The biaxial strain in the (110) plane is varied until the maximum atomic spin moment of MnFe2Ni9 (P4/mmm) comes to 3.073 μB, within 0.006 μB. The runs use PBEsol in Quantum ESPRESSO. The available settings are -1.5, 0, +1.5 and +3 %, and no others can be run.

The search starts at 0 %. The result is 3.123 μB. The value lies above the target. Since the direction is not yet known, a second run follows at +1.5 %. It gives 3.151 μB. A linear estimate from the last two runs points to about -2.7 %. The closest setting on offer is -1.5 %. It gives 3.070 μB. This is within the tolerance. The search is complete.

The table below lists every run described above, in the order in which it was made.

```
strain (%)	max. spin moment of an atom (μB)
0	3.123
1.5	3.151
-1.5	3.070
```